The change in volume per atom of KBe2BO3F2 (R32) should reach −24.6 % within 0.8 %. The pressure is varied to find the point. Method: PBEsol, program: VASP 6.6.1. The choice is limited to 5, 10, 15 and 20 GPa. Runs at other settings are not possible.

Starting point: 15 GPa. Result: −28.7 %.
The value lies below the target. A second run at 20 GPa should show the direction. It gives −31.4 %.
The value moved away from the target. 5 GPa, on the other side, gives −16.3 %.
The target lies between the results at 5 GPa and 15 GPa. The next run is at 10 GPa, between the two. It gives −24.8 %.
The target was −24.6 %. This result is within the tolerance. No further runs are needed.